Suppose we want the lattice parameter a of Sr2TiRuO6 (P4/mmm) to be 3.9391 Å, within 0.0060 Å. At which pressure does this happen? We find out through calculations with MACE-MPA-0, run in MACE 0.3.16. Only 0, 5, 10 and 20 GPa are available as settings for the runs, and any answer must be chosen from among them.

At 10 GPa, the starting point of the search, the result is 3.8724 Å. Since the result so far is too low and since pressure usually shortens the lattice parameters, the sensible next step is 0 GPa. Running it gives 3.9418 Å. That is close enough to 3.9391 Å, so the answer is 0 GPa, where the value is 3.9418 Å. Altogether we needed two runs.